Exercise: searching crystals of space group I-42m for a wanted formation energy

We have 10 crystals of space group I-42m. We look for one with a formation energy of -0.5811 eV/atom, within 0.1000 eV/atom. Each candidate is calculated separately with LDA, using GPAW.

Each candidate's mean nearest-neighbour distance is known from earlier calculations and is shown in the table.

| candidate | mean nearest-neighbour distance (Å) |
|---|---|
| AlGaCu2S4 | 2.2509 |
| YScAl2O6 | 1.9204 |
| In4As3P | 2.5570 |
| LaYGa2O6 | 2.0385 |
| Al4As3P | 2.3931 |
| AlAgHg2Se4 | 2.4750 |
| Ga4As3P | 2.3919 |
| SrLi2GeS4 | 2.3655 |
| GaCu2BS4 | 2.0527 |
| Au2HgSiTe4 | 2.6103 |

What do earlier results tell us? For crystals of space group I-42m, the formation energy is mostly higher when the mean nearest-neighbour distance is larger. We pick candidates with this in mind. We start with AlAgHg2Se4. The result is -0.3903 eV/atom. The result lies above the target. So we turn to Al4As3P, which has a smaller mean nearest-neighbour distance of 2.3931 Å. Its value is -0.5027 eV/atom. The search ends here, since this crystal is the one we looked for.